The goal is a shear modulus of 27.99 GPa for Au2Bi (cubic Laves), within 0.40 GPa, by adjusting the pressure. The runs below were done with PET-OMAD-S in UPET. Of all the settings one might want, only 0, 2, 4 and 6 GPa can actually be computed.

Starting at 0 GPa, the calculation gives 25.20 GPa. At an end of the range, the first value was too low. There is nothing further out to try, so the search steps inward to 4 GPa, where the value is 30.77 GPa. A linear estimate based on the last two runs suggests 2.0 GPa. The closest setting is 2 GPa, and the calculation there gives 28.20 GPa. That falls within the tolerance around the target, which ends the search.